The task was to set the biaxial strain in the (100) plane so that ZrCu (Cmcm) had a Fermi velocity of 2.505 ×10⁵ m/s, within 0.009 ×10⁵ m/s. Calculations with rev-vdW-DF2 in CP2K answered it. Runs were possible only at -3, -1.5, 0, +1.5 and +3 %.

First we tried 0 %. That gave 2.416 ×10⁵ m/s.
This was too low. With one run only, the direction was unknown. A run at +3 % gave 2.315 ×10⁵ m/s.
The linear estimate from the last two runs was about -2.6 %. The nearest setting we could use was -3 %. There the value was 2.505 ×10⁵ m/s.
That met the tolerance. The search was over after three runs.